**MnCdTe2 (Cm): finding the strain along [100] under uniaxial stress that gives the wanted volume per atom**

Goal for MnCdTe2 (Cm): find the strain along [100] under uniaxial stress that gives a volume per atom of 31.71 Å³, to within 0.02 Å³. Runs are done in GPAW at the PBEsol level. Calculations are limited to -1.5, 0, +1.5 and +3 %.

First run at 0 %: 31.43 Å³. Current value too low. As stretching a crystal usually gives it more volume, +3 % is the setting to try now. It gives 31.71 Å³. That is within the tolerance of the target, so the search stops here.